We look for the biaxial strain in the (001) plane at which the mean nearest-neighbour distance of B2AsN (P-4m2) reaches 1.7774 Å within 0.0008 Å, and answer this with HSE06 calculations in the unnamed code. The available settings are 0, +0.5, +1 and +1.5 %, and no others.

The first run, at 0 %, gives 1.7717 Å. The current result is too low. It is known that stretching a crystal usually moves its atoms apart. The search accordingly steps to +1 %, where the value becomes 1.7827 Å. A linear estimate from the last two runs places the target near +0.52 %. We run at +0.5 %, the closest setting available, and obtain 1.7772 Å. This lies within the tolerance of the target, so the search ends.